Question: which of 14 crystals of space group R3m has a mean nearest-neighbour distance of 1.84 Å, within 0.04 Å? The mean nearest-neighbour distance is calculated for one candidate at a time with PET-MAD-S 1.6+D3(BJ) in UPET. Candidates with their known mean atomic mass:

```json
[
  {"candidate": "Ga3In2As4P", "mean atomic mass (u)": 77},
  {"candidate": "AlGaSbP", "mean atomic mass (u)": 62},
  {"candidate": "InAlSb2", "mean atomic mass (u)": 96},
  {"candidate": "Al7GaP8", "mean atomic mass (u)": 32},
  {"candidate": "BiSbTe3", "mean atomic mass (u)": 143},
  {"candidate": "Cd2Hg2Te3Se", "mean atomic mass (u)": 136},
  {"candidate": "Ga5SbAs2P2", "mean atomic mass (u)": 68},
  {"candidate": "BiSb3Te6", "mean atomic mass (u)": 134},
  {"candidate": "KLaBr3Cl", "mean atomic mass (u)": 76},
  {"candidate": "ZnGaTlO4", "mean atomic mass (u)": 58},
  {"candidate": "AlInCdS4", "mean atomic mass (u)": 55},
  {"candidate": "Ga7Sb4P3", "mean atomic mass (u)": 76},
  {"candidate": "AlIn6As7", "mean atomic mass (u)": 89},
  {"candidate": "Al2O3", "mean atomic mass (u)": 20}
]
```

Among crystals of space group R3m, those with a higher mean atomic mass have mostly had a larger mean nearest-neighbour distance in earlier results. The choice follows this trend. For AlInCdS4, calculated first, the result is 2.37 Å. Since the value is above the target, Al2O3 follows, with its lower mean atomic mass of 20 u. It gives 1.86 Å. That matches the target within tolerance. The search ends with this crystal.